This section searches 10 crystals that contain tungsten for one with a shear modulus of 136.1 GPa within 2.0 GPa. Each candidate's shear modulus is calculated in turn with SevenNet-0, using SevenNet 0.13.0.

The candidates and their volume per atom, as obtained in earlier calculations, are tabulated below.

```
candidate  structure  volume per atom (Å³)
Ta2WSi6         C222                14.334
HfVWC2           R3m                12.242
HfTi2WC4        C2/m                10.827
WGe2SnO8        P2/m                11.105
W3Mo2C5           Cm                10.533
WPb2TeO8         I-4                15.803
NbW2Si6         Fmmm                14.171
W2Si3Ge         C2/m                14.145
WSiGe           Pmmn                14.555
NbWC          P4/nmm                13.065
```

Earlier results for crystals that contain tungsten show that those with a larger volume per atom mostly have a lower shear modulus, and this guides the choice of candidates.

1. Starting with HfVWC2 gives a shear modulus of 82.0 GPa.
2. Since the result is below the target, W3Mo2C5 is chosen next for its smaller volume per atom of 10.533 Å³. Its result is 137.3 GPa.

This crystal is therefore the one being looked for.